### Which strain along [1-100] under uniaxial stress gives SiO2 (P6_3/mmc) the band gap we want

At what strain along [1-100] under uniaxial stress does the band gap of SiO2 (P6_3/mmc) come to 6.51 eV (within 0.01 eV)? To find out, we ran LDA calculations in SIESTA 5.4.2. The available settings are -3, -2, -1 and 0 %, and no others can be run.

Our first run is at 0 %, with a result of 6.68 eV. The first run already used the setting at one end of the range, and the result came out too high. That leaves only the settings on one side, so the next run uses -2 %, which gives 6.60 eV. The step helped but did not get us there, so we push on to -3 %, which gives 6.51 eV. This is close enough to 6.51 eV: -3 % gives 6.51 eV. That makes three runs altogether.

All runs mentioned so far are listed below in the order they were carried out.

```
strain (%),band gap (eV)
0,6.68
-2,6.60
-3,6.51
```